At which biaxial strain in the (10-10) plane does the mean nearest-neighbour distance of SiC (wurtzite) reach 1.8895 Å, within 0.0007 Å? PET-OMAD-S calculations in UPET answer this. The available settings are -0.8, 0, +0.8 and +1.6 %, and no others.

The first run, at 0 %, gives 1.8840 Å.

The current result is too low. Because stretching a crystal usually moves its atoms apart, the step goes to +1.6 %. It gives 1.8899 Å. At +1.6 % the result, 1.8899 Å, is close enough to 1.8895 Å. The search took two runs.